Looking for a target Debye temperature among crystals of space group Cmm2

Take 11 crystals of space group Cmm2. We're looking for a Debye temperature of 177.98 K, to within 10.00 K. We compute one candidate at a time, with PET-OMAD-S in UPET. What we know going in is the mean atomic mass of every candidate:

| candidate | mean atomic mass (u) |
|---|---|
| Ga2In2SbP3 | 72.97 |
| Mg3Sb2As2P2 | 58.69 |
| Sc3Al3Ga2As8 | 59.66 |
| V2WMoSi8 | 50.53 |
| Ti4PdPt3Si2Sn2 | 98.06 |
| TaNb2WO8 | 56.55 |
| Al2In2SbP3 | 62.29 |
| Si5GeSn2 | 56.31 |
| ZnCd3Te2Se2 | 101.97 |
| Si3Ge2PbC2 | 57.59 |
| TaNbW2O8 | 64.13 |

For crystals of space group Cmm2, a higher mean atomic mass mostly goes with a lower Debye temperature. That is what earlier results show. So it guides our choice.

The first run is Ga2In2SbP3, and it gives 283.92 K.

Above target. Next is Ti4PdPt3Si2Sn2, whose mean atomic mass is higher, at 98.06 u. We get 332.52 K.

The result for Ti4PdPt3Si2Sn2 moved away from the target. That goes against the rule of thumb. So the mean atomic mass isn't all that counts. We keep going. With the result too high, the search moves to ZnCd3Te2Se2, whose mean atomic mass of 101.97 u is higher, and obtains 182.05 K.

That matches 177.98 K. This is the one. It took three runs.